At which thickness of a film with (10-10) faces does the work function of LiC6 (P6/mmm) reach 5.489 eV, within 0.008 eV? Calculations with PBEsol in the unnamed plane-wave code answer this. We can compute the crystal only at 3.7, 7.5, 11.2 and 14.9 Å.

Starting at 7.5 Å, we get 5.577 eV.

This exceeds the target. A second setting, 14.9 Å, tells us more: it gives 5.490 eV.

That is within the tolerance, so the search stops here.